The density across crystals that contain molybdenum: locating a target value

For 9 crystals that contain molybdenum, the density is computed candidate by candidate with PBE+D3(BJ) in GPAW until one reaches 7.82 g/cm³ within 0.09 g/cm³. The candidates and their known mean atomic mass:

```
candidate,structure,mean atomic mass (u)
WMo2SeS5,P3m1,68.33
W2Mo2Te3Se4S,Pm,107.53
TaMo2SnSe4S4,P3m1,77.97
WMo3S8,P-6m2,60.68
MoN,zinc blende,54.98
CdMoTeO6,P-42_1m,47.99
ZrMoTeS3,P3m1,68.49
W2Mo2TeSe4S3,Pm,91.60
ReMoSeS3,P-6m2,76.22
```

The selection is guided by earlier results for crystals that contain molybdenum: in these, mean atomic mass and density mostly increase together.

Starting with W2Mo2Te3Se4S, the density is 8.49 g/cm³.

The next candidate, TaMo2SnSe4S4, has a lower mean atomic mass of 77.97 u, chosen because the last result was too high. Its result is 6.49 g/cm³.

Assuming a straight line through the last two results, the target lies at a mean atomic mass of about 97.63 u. W2Mo2TeSe4S3 (91.60 u) is closest and yields 7.86 g/cm³.

This crystal meets the criterion. The search ends after three runs.